Which of 9 crystals that contain tantalum has a density of states near the Fermi level of 1.39 states/eV per atom, within 0.04 states/eV per atom? Candidates are calculated one at a time with rSCAN in Quantum ESPRESSO 7.5. The crystal structures had been relaxed beforehand with a different method, PBE.

The table gives the known mean atomic mass for every candidate.

```json
[
  {"candidate": "TaSi (Cmmm)", "mean atomic mass (u)": 105},
  {"candidate": "TiTa (Cmmm)", "mean atomic mass (u)": 114},
  {"candidate": "TaAgRu2 (Heusler)", "mean atomic mass (u)": 123},
  {"candidate": "Ta2NbVSi4 (Pmmm)", "mean atomic mass (u)": 77},
  {"candidate": "Ta2NbSi6 (C222)", "mean atomic mass (u)": 69},
  {"candidate": "TaNbN2 (P3m1)", "mean atomic mass (u)": 75},
  {"candidate": "TaCr4CN4 (P3m1)", "mean atomic mass (u)": 46},
  {"candidate": "TaNb4CN4 (P3m1)", "mean atomic mass (u)": 62},
  {"candidate": "TaC (P3m1)", "mean atomic mass (u)": 96}
]
```

Earlier results are available for crystals that contain tantalum. They show that the density of states near the Fermi level mostly rises with the mean atomic mass, so a higher mean atomic mass points to a higher density of states near the Fermi level. This guides the selection.

Candidate 1 is TaC. Its density of states near the Fermi level is 0.48 states/eV per atom.

The result is below the target. A higher mean atomic mass is chosen next: TaAgRu2, with 123 u, which gives 1.36 states/eV per atom.

This value is within the tolerance. The search ends with this crystal, after two runs.